It was to be found which of 9 crystals that contain strontium reaches an effective electron mass of 0.526 mₑ, within 0.008 mₑ. For this, the candidates were calculated one at a time with PBEsol, using CP2K. Listed below is the minimum direct gap of each candidate, taken from earlier calculations.

| candidate | structure | minimum direct gap (eV) |
|---|---|---|
| BaSrZr2O6 | P4/mmm | 3.434 |
| BaSrAs4O12 | P2/m | 3.411 |
| BaSrBi4O12 | P2/m | 1.599 |
| BaSrHf2O6 | R3m | 3.595 |
| Sr2TiPbO6 | I4/m | 1.643 |
| Sr2MgWO6 | I4/m | 3.157 |
| BaSrP4O12 | P2/m | 5.223 |
| Sr2ZrPbO6 | P4/mmm | 1.335 |
| Sr3HfTi2O9 | P-3m1 | 2.423 |

Among crystals that contain strontium, earlier results indicate that the effective electron mass is mostly larger where the minimum direct gap is larger. This served as a guide in the search. The first calculation was done for BaSrAs4O12 and gave an effective electron mass of 0.447 mₑ. Too low a result was obtained, and the next candidate, BaSrZr2O6, was picked for its larger minimum direct gap of 3.434 eV. Its result is 0.455 mₑ. Too low, so the search moved to a larger minimum direct gap, choosing BaSrHf2O6 at 3.595 eV. It gave 0.443 mₑ. The result for BaSrHf2O6 moved away from the target, against the rule of thumb, so the minimum direct gap is not all that counts. The search was continued. To bring the result up, BaSrP4O12 was taken next, as its minimum direct gap of 5.223 eV is larger. It gave 0.525 mₑ. This crystal is therefore the one that was looked for, and the search was ended there.